**Search among crystals that contain iodine by longitudinal speed of sound**

Among 15 crystals that contain iodine, a crystal with a longitudinal speed of sound of 2.993 km/s within 0.100 km/s is sought. The longitudinal speed of sound is calculated for one candidate at a time, with PBEsol in GPAW.

Earlier calculations give the volume per atom of every candidate, as listed in the following table.

<table>
<tr><th>candidate</th><th>volume per atom (Å³)</th></tr>
<tr><td>Li6IBrCl4 (Cmmm)</td><td>18.84</td></tr>
<tr><td>MgScSe2I (I-4m2)</td><td>28.91</td></tr>
<tr><td>Li8I7Cl (Fm-3m)</td><td>24.81</td></tr>
<tr><td>KI (rock salt)</td><td>42.73</td></tr>
<tr><td>FePI (Pmn2_1)</td><td>17.66</td></tr>
<tr><td>KTlI2 (P-3m1)</td><td>42.04</td></tr>
<tr><td>Cs2TeI6 (Fm-3m)</td><td>43.49</td></tr>
<tr><td>KNaI2 (R-3m)</td><td>37.52</td></tr>
<tr><td>AgI (rock salt)</td><td>26.98</td></tr>
<tr><td>MgZnAsI (P3m1)</td><td>29.38</td></tr>
<tr><td>CuI (zinc blende)</td><td>26.65</td></tr>
<tr><td>Cs2PtI6 (Fm-3m)</td><td>40.00</td></tr>
<tr><td>CsGeI2Br (P4/mmm)</td><td>37.81</td></tr>
<tr><td>InTlI2 (P4/mmm)</td><td>34.77</td></tr>
<tr><td>CsPbI3 (cubic perovskite)</td><td>48.53</td></tr>
</table>

The choice is guided by earlier results for crystals that contain iodine, in which a larger volume per atom mostly came with a lower longitudinal speed of sound.

For FePI, the first candidate, a longitudinal speed of sound of 5.389 km/s is obtained. A larger volume per atom is sought because the last value is too high. The candidate Cs2PtI6 (40.00 Å³) is taken and gives 1.851 km/s. A linear estimate from the last two results places the target at a volume per atom near 32.79 Å³. The closest remaining candidate is InTlI2, at 34.77 Å³, which yields 2.307 km/s. The last two results, joined by a straight line, point to a volume per atom of about 26.90 Å³. The candidate AgI, with 26.98 Å³, lies closest and gives 3.011 km/s. The target of 2.993 km/s is met, so this is the crystal that was looked for.